A crystal with a target band gap among crystals that contain antimony

The question is which of 14 crystals that contain antimony has a band gap of 1.38 eV, within 0.20 eV. The band gap is calculated with HSE06 in VASP 6.6.1, one candidate at a time. The crystal structures had been relaxed with PBEsol before these calculations.

For every candidate, the mean atomic mass is known in advance:

\begin{tabular}{lrr}
\hline
candidate & structure & mean atomic mass (u) \\
\hline
BaSb2O6 & P-31m & 52.98 \\
AlGaInSb3 & I4mm & 96.13 \\
AlGaIn2Sb4 & I-4 & 101.67 \\
Al8Sb4As3P & I-4m2 & 59.91 \\
B3Sb2As & I-4m2 & 58.48 \\
InBSbN & R3m & 65.35 \\
Ga3SbAsP & P3m1 & 72.80 \\
CuSbS2 & P3m1 & 62.36 \\
NaSbF6 & Fm-3m & 32.34 \\
Al4InSb5 & Cm & 83.15 \\
GaInSbAs & R3m & 95.31 \\
AlSb & rock salt & 74.37 \\
Al3Ga3SbAs5 & P3m1 & 65.54 \\
InBSbP & Pmm2 & 69.59 \\
\hline
\end{tabular}

Earlier results for crystals that contain antimony point to a rule that holds for most of them: a higher mean atomic mass goes with a smaller band gap. The candidates were picked on that basis.

1. InBSbP comes first. The calculation gives 0.00 eV.
2. Below the target. B3Sb2As has a lower mean atomic mass, 58.48 u, and gives 1.31 eV.

This crystal is the one being sought, so the search ends after two runs.